Among 13 crystals that contain indium, I searched for a minimum direct gap of 0.7 eV within 0.1 eV, running r2SCAN in the unnamed code for one candidate at a time.

The mean atomic mass of each candidate is already known:

```
candidate      structure  mean atomic mass (u)
In2TeS            Pmn2_1                 97.32
GaInS3               R32                 56.14
Ga5InP6             P3m1                 54.11
InAlN2            Pmn2_1                 42.45
MnIn2O4           spinel                 49.80
Ga7InAs8              Pm                 75.14
InTe              I4/mcm                121.21
Y3InN4              R-3m                 54.70
GaIn3O6               R3                 51.02
InCuO2          P6_3/mmc                 52.59
YGaIn2O6           P-6m2                 48.43
In2CuAgTe2Se2         C2                101.77
In6Se7            P2_1/m                 95.52
```

The choice is guided by earlier results for crystals that contain indium, where a higher mean atomic mass mostly came with a smaller minimum direct gap.

Starting with GaIn3O6, the minimum direct gap comes out as 2.1 eV.

That is above target. Next is In2CuAgTe2Se2, with a higher mean atomic mass of 101.77 u. Result: 0.2 eV.

From a straight-line estimate the target should lie at a mean atomic mass of about 88.41 u. Next is In6Se7 (95.52 u), giving 0.2 eV.

The result is too low. Ga7InAs8, whose mean atomic mass is 75.14 u and so lower, gives 0.7 eV.

This crystal meets the target within the tolerance. Total: four runs.